# Working out the pressure needed for a given mean nearest-neighbour distance in Sc2GeTe2Se2 (I-4m2)

We used GPAW 26.7.0 with PBEsol to work out which pressure gave Sc2GeTe2Se2 (I-4m2) a mean nearest-neighbour distance of 2.749 Å, allowing 0.002 Å either way. Only the settings 0, 1, 2, 3 and 4 GPa are admissible for the calculations.

The first run, at 0 GPa, gave 2.767 Å. At this point the value was too high. We knew that pressure usually brings the atoms closer together, so we moved to 2 GPa, which gave 2.748 Å. That was within the tolerance, so we stopped there. Interpolated between the runs, the exact value of 2.749 Å sat at about 1.89 GPa.